The target is a formation energy of -0.37 eV/atom, within 0.05 eV/atom, among 11 crystals that contain magnesium. Each candidate's formation energy is calculated in turn with PBEsol in SIESTA 5.4.2.

Previous calculations provide the mean nearest-neighbour distance for all candidates, as follows:

\begin{tabular}{lr}
\hline
candidate & mean nearest-neighbour distance (Å) \\
\hline
SrMg2Bi2 (P-3m1) & 3.04 \\
Mg2Al5 (C2/m) & 2.84 \\
Mg3Cd2Te2Se3 (R3m) & 2.66 \\
Li2MgSn (Heusler) & 2.87 \\
Mg2Cd3SeS4 (R3m) & 2.50 \\
MgCuSb (half-Heusler) & 2.69 \\
Mg3HgTe2Se2 (Pmmm) & 2.85 \\
Mg2CdCu (Heusler) & 2.84 \\
MgHg3O4 (Cmmm) & 2.24 \\
MgSnO3 (Cm) & 2.05 \\
MgCdHg2Te4 (Pmm2) & 2.81 \\
\hline
\end{tabular}

The choice of candidates rests on earlier results for crystals that contain magnesium: those with a larger mean nearest-neighbour distance mostly have a higher formation energy. The first candidate is Mg2Al5, with a formation energy of 0.02 eV/atom. Since the value is too high, the next choice is Mg3Cd2Te2Se3, whose mean nearest-neighbour distance is smaller at 2.66 Å. The result is -0.81 eV/atom. The last two results give a linear estimate of about 2.76 Å for the mean nearest-neighbour distance. Among the remaining candidates, MgCdHg2Te4 is nearest at 2.81 Å. It gives -0.35 eV/atom. This is the crystal in question. The search is finished after three runs.